### Dependence of the minimum direct gap of InP (wurtzite) on biaxial strain in the (10-10) plane

This experiment determines, with LDA in GPAW 26.7.0, the biaxial strain in the (10-10) plane at which InP (wurtzite) has a minimum direct gap within 0.007 eV of 0.458 eV. Structural relaxation preceded these calculations and was done with HSE06. No setting other than -2.4, -1.6, -0.8 and 0 % can be used in the runs.

The first run is made at 0 % and gives 0.439 eV.

Since the result at the extreme setting was already too low, the search continues on the one remaining side with -0.8 %, which gives 0.475 eV.

Settings -0.8 % and 0 % are neighbours, and the target of 0.458 eV lies between their results. Neither result is acceptable. The closest is that for -0.8 %, namely 0.475 eV, and linear interpolation between the two suggests the target would be met at about -0.42 %.